## Adjusting the biaxial strain in the (001) plane to obtain a chosen maximum atomic spin moment for TaCrN2 (P4/mmm)

The question addressed by these optB86b-vdW calculations in VASP 6.6.1 is at which biaxial strain in the (001) plane the maximum atomic spin moment of TaCrN2 (P4/mmm) equals 2.496 μB, within a tolerance of 0.020 μB. Runs can be performed at 0, +1.5, +3 and +4.5 %, and at no settings in between.

The search begins at +4.5 %, with a result of 2.767 μB. The opening run sat at one end of the available settings, and the value it produced was too high. The remaining candidates all lie on one side, so +3 % comes next. Its result is 2.649 μB. According to a straight line through the previous two runs, the target lies at about +1.1 %. At +1.5 %, the setting closest to this, the calculation gives 2.500 μB. The result lies within the tolerance, and the search is complete after three runs.